# A target maximum zone-centre phonon frequency without LO shift among crystals that contain phosphorus

We seek a crystal among 12 crystals that contain phosphorus with a maximum zone-centre phonon frequency without LO shift of 363 cm⁻¹, within 7 cm⁻¹. The maximum zone-centre phonon frequency without LO shift is computed for one candidate at a time. The calculations use MACE-MPA-0 in MACE. Below, each candidate appears with its known mean atomic mass.

\begin{tabular}{lrr}
\hline
candidate & structure & mean atomic mass (u) \\
\hline
Al2AsP & R3m & 40 \\
TaCrWAsP2 & Cm & 92 \\
Al2Ga3InP3N3 & P31m & 43 \\
La2PO2 & I4/mmm & 68 \\
GaTlAsP & Pmm2 & 95 \\
Nb2AsP & Imm2 & 73 \\
Y4P2S3 & P-6m2 & 57 \\
Al3Ga4As6P & I-4m2 & 60 \\
In5As4P & Imm2 & 90 \\
Al8Sb4As3P & C2 & 60 \\
LuYBiP & R3m & 126 \\
Al2Ga4As5P & P3m1 & 62 \\
\hline
\end{tabular}

We limit the rule to crystals that contain phosphorus. For these, earlier results show that a higher mean atomic mass mostly means a lower maximum zone-centre phonon frequency without LO shift. The next candidate is chosen accordingly. Al2Ga3InP3N3 is calculated first. Its maximum zone-centre phonon frequency without LO shift is 465 cm⁻¹. Too high. The next candidate needs a higher mean atomic mass. We take Nb2AsP, at 73 u. The result is 290 cm⁻¹. Too low. The next candidate needs a lower mean atomic mass. We take Y4P2S3, at 57 u. The result is 359 cm⁻¹. This crystal fits. The search is complete after three runs.